### The biaxial strain in the (0001) plane at which WMoTe2Se2 (P3m1) reaches the wanted effective hole mass

In this part we want to find the biaxial strain in the (0001) plane at which the effective hole mass of WMoTe2Se2 (P3m1) reaches 1.09 mₑ, within 0.01 mₑ. To answer this we ran calculations with r2SCAN+rVV10 in VASP 6.6.1. Before these calculations, the crystal structures had been relaxed with PBE+D3(BJ). The calculations could be done at -1.5, -1, -0.5 and 0 % only.

The first run, at 0 %, gives 0.96 mₑ. The value from the first run, at the extreme setting, was too low. With only one direction left to go, we moved on to -1 %. This run gave 1.05 mₑ. Drawing a straight line through the last two results puts the target near -1.44 %, so we ran the closest available setting, -1.5 %, and got 1.09 mₑ. That is within the tolerance, so the search stops here.